Calculations with PBE in the unnamed plane-wave code are used to identify which of 11 crystals that contain scandium reaches a density of 3.1 g/cm³, within 0.1 g/cm³, by taking the candidates one at a time.

For each candidate, the mean atomic mass is known in advance, as shown in the following table.

| candidate | mean atomic mass (u) |
|---|---|
| ScGa5S (P4/mmm) | 60.8 |
| Sc2ZrN3 (P6/mmm) | 37.2 |
| ScB4 (P4/mmm) | 17.6 |
| ScAl4 (Pm-3m) | 30.6 |
| Sc2Ta (cubic Laves) | 90.3 |
| CsScCl3 (I4/mcm) | 56.8 |
| Sc2AlP3 (P4mm) | 35.0 |
| Sc2B3 (P3m1) | 24.5 |
| Sc2GaSbAs2 (P6/mmm) | 71.9 |
| Sc4As3 (R-3m) | 57.8 |
| ScAl4 (C2/m) | 30.6 |

Among crystals that contain scandium, a higher mean atomic mass has mostly gone together with a higher density in earlier results, and the search uses this to decide which candidate to try.

Taking CsScCl3 first, we obtain 3.4 g/cm³. That result is too high, so a crystal with a lower mean atomic mass comes next: Sc2ZrN3, whose mean atomic mass is 37.2 u. It gives 4.7 g/cm³. Contrary to the rule of thumb, Sc2ZrN3 takes us further from the target. The mean atomic mass evidently does not decide everything, and we carry on. Being above the target, the result points toward a lower mean atomic mass, so we calculate ScB4 (17.6 u) and find 3.1 g/cm³. With that, the search is over, since this crystal matches the target within the tolerance after three runs.